For Ge3Sn (P-3m1), which biaxial strain in the (0001) plane brings the in-plane stress to 1.87 GPa? We accept a result within 0.20 GPa. Calculations are done with PET-OMat-S, using UPET 0.3.1. The setting is limited to a fixed set. It can take -1.6, -0.8, +0.8 and +1.6 %, and nothing in between.

At +0.8 %, the first run gives 0.92 GPa. We try +1.6 % next, because the value is too low and more stretching needs more tensile stress. The run gives 1.79 GPa. At +1.6 % we get 1.79 GPa. This is within the tolerance, so the search ends here after two runs.